## Locating the biaxial strain in the (001) plane at which P3N5 (Imm2) reaches a set volume per atom

Using UPET 0.3.1 with PET-OMat-S, we vary the biaxial strain in the (001) plane for P3N5 (Imm2) until its volume per atom comes to 9.48 Å³, within 0.04 Å³. Only the settings -2.4, -1.2, 0, +1.2 and +2.4 % can be computed, and the search is restricted to them.

The first run, at 0 %, gives 9.67 Å³. The current result is too high, and stretching a crystal usually gives it more volume. The search accordingly continues with -2.4 % and obtains 9.26 Å³.

Drawing a straight line through the last two points gives about -1.1 %. The nearest setting we can use, -1.2 %, yields 9.46 Å³. The result is close enough to 9.48 Å³, and no further runs are needed.

The table below lists all runs described above, in the order in which they were made.

```
strain (%),volume per atom (Å³)
0,9.67
-2.4,9.26
-1.2,9.46
```